Among 9 crystals of four elements, which one has a mean nearest-neighbour distance equal to 2.271 Å, to within 0.030 Å? We answer this by calculating the mean nearest-neighbour distance of candidates in turn, using PET-MAD-S 1.6 in UPET. We start from the following table, which gives the known mean atomic mass of each candidate.

```
candidate   structure  mean atomic mass (u)
Mg3In3SiGe         P1                  64.8
ScAlIn2As4       P3m1                  75.2
AlIn2B3N6        P31m                  31.1
YSc2InN4         Pmm2                  43.7
KNa2BiF6        Fm-3m                  40.8
Li4InCuSn2       R-3m                  55.4
TiRuCN             Cm                  43.7
Sc3Al2InN6       Amm2                  32.3
Ti2VCN2            C2                  31.1
```

Previous results for crystals of four elements suggest that a higher mean atomic mass generally accompanies a larger mean nearest-neighbour distance. The choice of candidate is guided by this. Starting with ScAlIn2As4, the calculation gives 2.568 Å. Since the value is too high, we choose Mg3In3SiGe, with a lower mean atomic mass of 64.8 u, and obtain 2.755 Å. With Mg3In3SiGe the value has moved the wrong way, which shows that the mean atomic mass is not the only factor. We carry on with the search. To bring the value down, we move to YSc2InN4, whose mean atomic mass of 43.7 u is lower. Its result is 2.275 Å. This is the crystal we were looking for, so the search ends here.